### Screening of films that contain scandium by band gap

This section looks for a band gap of 3.9 eV, to within 0.1 eV, among 14 films that contain scandium. The band gap of each candidate is computed separately with PBEsol in the unnamed plane-wave code.

Earlier calculations give the mean nearest-neighbour distance for every candidate, as shown in the following table.

| candidate | crystal structure | film | mean nearest-neighbour distance (Å) |
|---|---|---|---|
| YSc4InN6(110) | – | 9 Å, In at the surface | 2.2145 |
| ScHfTaO6(100) | P4_2nm | 7.2 Å | 1.9499 |
| Sc2TeS2(010) | Immm | 7.6 Å | 2.5576 |
| YScInN3(11-20) | P3m1 | 6.6 Å | 2.1380 |
| MgSc(110) | CsCl type | 7.6 Å | 3.0299 |
| ScZrTaO6(100) | P4_2nm | 9.6 Å | 1.9528 |
| Sc2Sb(101) | P4/nmm | 3.7 Å | 2.8464 |
| MgSc2GeO6(010) | P2_1/c | 10.6 Å | 1.9201 |
| Sc6As2S(110) | C2/m | 14.1 Å | 2.5946 |
| Sc3InN4(11-20) | R-3m | 4.8 Å | 2.1715 |
| Li5Sc2(110) | – | 11 Å, Sc at the surface | 3.0227 |
| ScPd7As2(100) | I4/mmm | 8.0 Å | 2.5128 |
| ScIn2Cu3O6(010) | C2/m | 4.9 Å | 1.8678 |
| Sc2TiSiO7(010) | Cm | 8.7 Å | 1.7699 |

Since earlier results for films that contain scandium mostly pair a larger mean nearest-neighbour distance with a smaller band gap, the candidates are chosen accordingly. The search begins with Sc2Sb(101). Its band gap is 0.0 eV. The result falls short of the target. The next candidate therefore has a smaller mean nearest-neighbour distance: Sc2TiSiO7(010) (1.7699 Å), which gives 3.9 eV. This crystal meets the target of 3.9 eV within the tolerance, and the search stops.